The objective is to find, among 16 crystals that contain sulfur, a crystal whose maximum zone-centre phonon frequency without LO shift is 276.8 cm⁻¹ within 10.0 cm⁻¹. Each candidate is calculated separately with SevenNet-l3i5 in SevenNet. For each candidate, the volume per atom is already known from previous calculations and is listed below.

| candidate | structure | volume per atom (Å³) |
|---|---|---|
| Mg4Te2SeS | P4/mmm | 23.223 |
| Na2CaZrS4 | Pc | 21.799 |
| LiMn4CuS8 | F-43m | 16.607 |
| GePb5Se2S4 | C2/m | 26.885 |
| YAlS3 | R-3c | 19.798 |
| YNbS2O2 | P-4m2 | 16.708 |
| Ni3Se2S | P3m1 | 16.980 |
| Zn6Te4SeS | P3 | 26.964 |
| Hf4SO7 | P1 | 12.191 |
| SrAg4CS | P-6m2 | 21.060 |
| Sn5TeS4 | I4/m | 26.321 |
| Al2CuS2O2 | Imma | 12.868 |
| InBiSO2 | I4mm | 16.963 |
| Ga2NiSe2S2 | C2 | 22.299 |
| CuAgGeS3 | Cm | 20.755 |
| Cd2HgSe2S | I-4m2 | 28.980 |

Within crystals that contain sulfur, earlier results show a lower maximum zone-centre phonon frequency without LO shift for most of those with a larger volume per atom. This serves as a guide in choosing among the candidates.

1. A first calculation, for Sn5TeS4, gives 177.9 cm⁻¹.
2. With the result too low, a candidate with a smaller volume per atom is selected, namely Ga2NiSe2S2 at 22.299 Å³. It yields 318.3 cm⁻¹.
3. A linear estimate from the last two results places the target near a volume per atom of 23.488 Å³. The closest remaining candidate is Mg4Te2SeS, at 23.223 Å³. Its result is 272.1 cm⁻¹.

The search is therefore complete, with this crystal as the result after three runs.